# Selection of a crystal with a required formation energy from crystals of space group P3m1 that contain nitrogen

The aim is to identify, among 11 crystals of space group P3m1 that contain nitrogen, one whose formation energy equals -0.7960 eV/atom within 0.0500 eV/atom. Each candidate is calculated separately in Quantum ESPRESSO 7.5 using PBE.

For each candidate, the volume per atom is available from earlier work and appears in the table below.

```
candidate,volume per atom (Å³)
YAlInN3,12.1
AlGa2SbAs2N2,17.8
YSc3Al2N6,11.0
HfTaNb4N6,11.0
Ti8V2C3N3,11.5
Ti8Al2C3N3,11.7
ScInPN,19.8
Hf2TiCN2,11.3
YGa5N6,12.8
Ga3InN4,12.8
TaNbN,13.7
```

Among crystals of space group P3m1 that contain nitrogen, earlier results indicate that a larger volume per atom mostly goes with a higher formation energy. The choice of candidates follows this trend. HfTaNb4N6 is taken as the starting candidate, and its formation energy is found to be -1.1899 eV/atom. Too low. The search turns to TaNbN, whose volume per atom of 13.7 Å³ is larger, and finds -0.8309 eV/atom. This crystal therefore meets the target of -0.7960 eV/atom within the tolerance and is the one sought.